Finding the share of Si replaced by Ge that gives PdSi (Pnma) a chosen formation energy

Task: find the share of Si replaced by Ge at which PdSi (Pnma) has a formation energy of −0.53 eV/atom, give or take 0.01 eV/atom. Each run uses PBEsol in VASP 6.6.1. We can only run the calculations at 0, 25, 50, 75 and 100 %.

The first run is at 100 %. It gives −0.51 eV/atom. The first setting was the outermost one available. Its value was too high. So the remaining choices all lie on one side. We try 75 % next and obtain −0.53 eV/atom. That lies within the tolerance. The search is complete after two runs.